Calculations with PBE, performed in VASP, are used to locate the biaxial strain in the (0001) plane at which Sn3TeSe2 (P-3m1) has an in-plane stress of 0.74 GPa, within 0.10 GPa. Calculations are available only at the following settings: -1.5, -0.75, +0.75 and +1.5 %.

At -1.5 %, the starting point, the calculation returns -1.08 GPa.

It is well established that more stretching needs more tensile stress. As the current result was too low, the setting +0.75 % was the sensible next choice, and it returned 0.52 GPa.

Direction correct, distance too short: the next run goes on to +1.5 % and gives 1.01 GPa.

The search ended without a match. The target of 0.74 GPa falls between the results for the adjacent settings +0.75 % and +1.5 %, but both miss it by more than the tolerance allows. The nearest result came from +0.75 %, with 0.52 GPa. Interpolating linearly between the two suggests the target would be reached at about +1.09 %.